Among 13 crystals that contain molybdenum, one with a density of 9.30 g/cm³, within 0.30 g/cm³, was sought. Candidates were calculated one after another with PET-OMAD-S, using UPET. The mean atomic mass was already known for each candidate and is listed below.

| candidate | mean atomic mass (u) |
|---|---|
| W3Mo (Immm) | 161.9 |
| TiMo2N3 (P2/m) | 47.0 |
| WMoB4 (R-3m) | 53.8 |
| Mo2AlN (P6_3/mmc) | 58.2 |
| TiNbMo2 (Heusler) | 83.2 |
| RuMoN2 (P3m1) | 56.3 |
| AgPtMo6 (Pm-3) | 109.8 |
| MoSiC2 (Ima2) | 37.0 |
| Ta2NbMoP4 (P3m1) | 84.3 |
| ZrMoTe8 (P422) | 120.8 |
| TiMoN (Imma) | 52.6 |
| MoSiO4 (Cmmm) | 31.3 |
| NbWMo2 (Pm) | 117.2 |

Earlier results for crystals that contain molybdenum showed that those with a higher mean atomic mass mostly had a higher density, and this guided the choice of candidates.

1. The search began with NbWMo2, which gave 12.23 g/cm³.
2. The result was too high, so a crystal with a lower mean atomic mass was taken next: TiNbMo2, whose mean atomic mass is 83.2 u. It gave 8.74 g/cm³.
3. From the last two results, a straight line gave a mean atomic mass of about 88.7 u for the target. Ta2NbMoP4, at 84.3 u, was the nearest remaining crystal and gave 9.27 g/cm³.

With this result the crystal sought was found, and no further candidates were calculated.